It is to be determined at which biaxial strain in the (001) plane the volume per atom of SiGe5N8 (I-4) reaches 11.09 Å³, within 0.01 Å³. This is answered by calculations with PET-OMAD-S in UPET 0.3.1. Only the settings -1, 0, +1 and +2 % are available for runs.

Starting at 0 %, the first result is 11.00 Å³. Because stretching a crystal usually gives it more volume and the current value is too low, +1 % is chosen for the next run. It yields 11.09 Å³. The target is thereby met within the tolerance, so no further runs are made.